### Which of the crystals that contain indium has the wanted formation energy

Problem: which of 12 crystals that contain indium has a formation energy of -0.93 eV/atom, within 0.03 eV/atom? I calculate the formation energy with r2SCAN in VASP, one candidate at a time.

The table below shows the mean nearest-neighbour distance for every candidate, taken from earlier calculations.

```
candidate      structure  mean nearest-neighbour distance (Å)
In6SbAs2P3            Cm                                 2.59
Al3InSb2As2        P-4m2                                 2.58
Ga2In4Sb3As3      Pmn2_1                                 2.62
AlGaInAs3             Cm                                 2.48
InCuGe2O6             R3                                 1.92
Ca2InPd2            C2/c                                 2.84
In3Ni3Sn2             Pm                                 2.61
Al2Ga3InN6          P31m                                 1.93
Al2Ga5InSb2P6       Fmm2                                 2.43
AlInSe3               Cm                                 2.52
LiIn               Fd-3m                                 2.95
In4AuPd           P4/mmm                                 2.79
```

Among crystals that contain indium, a larger mean nearest-neighbour distance has mostly gone with a higher formation energy in earlier results, and this guides my choice. I begin with Al3InSb2As2 and get a formation energy of -0.36 eV/atom. Too high. I move to a smaller mean nearest-neighbour distance and choose Al2Ga3InN6 (1.93 Å), which gives -0.92 eV/atom. That matches the target of -0.93 eV/atom within the tolerance, so I stop here.